The question is this. At which strain along [0001] under uniaxial stress does the transverse strain of AlCuO2 (R-3m) reach -0.29 %, within 0.04 %? Calculations with PET-MAD-S 1.6 in UPET will answer it. Only the settings -2, -1, +1 and +2 % can be computed. Values between them are not available.

The first run, at -2 %, gives 0.46 %. So far the result is too high. It is known that a crystal that is stretched in one direction usually shrinks across it. The search therefore moves to -1 %. The value there is 0.22 %. The last two runs define a straight line. It meets the target at roughly +1.1 %. The closest setting available is +1 %, with a result of -0.19 %. The step was in the right direction but too small. The next setting is +2 %. There the value is -0.37 %. The settings +1 % and +2 % are neighbours, and the target of -0.29 % lies between their results. Neither result is within the tolerance. The closest is +2 %, with -0.37 %. A straight line between the two results reaches the target at about +1.6 %.